### Status of the search among crystals of space group Pc for a wanted mean nearest-neighbour distance

This search covers 11 crystals of space group Pc. The target is a mean nearest-neighbour distance of 1.916 Å, with a tolerance of 0.030 Å, and I calculate the candidates singly with PBEsol in VASP.

The candidates are listed below with their known values of mean atomic mass.

| candidate | mean atomic mass (u) |
|---|---|
| ZrHfS4 | 66.33 |
| TiSnS4 | 49.14 |
| ZrTiO4 | 33.85 |
| ZrGeO4 | 37.98 |
| Hg2BiSbAs2 | 146.96 |
| MgZnPI | 61.89 |
| HfTiSe4 | 90.37 |
| ZnPdP4 | 49.28 |
| ZnAg2SiS4 | 54.68 |
| BaHg2Si2Te7 | 123.99 |
| ZrVO4 | 34.36 |

Among crystals of space group Pc, earlier results show that a higher mean atomic mass mostly goes with a larger mean nearest-neighbour distance. I let this guide which candidate to try.

1. Starting with TiSnS4, I get 2.453 Å for the mean nearest-neighbour distance.
2. The value is above the target. I therefore chose ZrTiO4, with its lower mean atomic mass of 33.85 u, and got 1.913 Å.

This crystal meets the target of 1.916 Å, and I stopped the search here.